For ZrO2 (fluorite), the pressure giving a minimum direct gap of 3.91 eV within 0.01 eV is located with PBEsol+SOC calculations in Quantum ESPRESSO. The calculations were based on structures previously relaxed with PBEsol. The settings available for runs are limited to 0, 3, 6, 9 and 12 GPa.

A first run is made at 0 GPa, giving 3.76 eV. The opening run at the outermost setting gave too low a value. The search was accordingly continued on the only side left, with 6 GPa, for which 3.84 eV was obtained. The linear estimate based on the last two runs is 11.3 GPa. Taking the nearest available setting, 12 GPa, yields 3.91 eV. The target of 3.91 eV is thus met within the tolerance, and the search is concluded after three runs.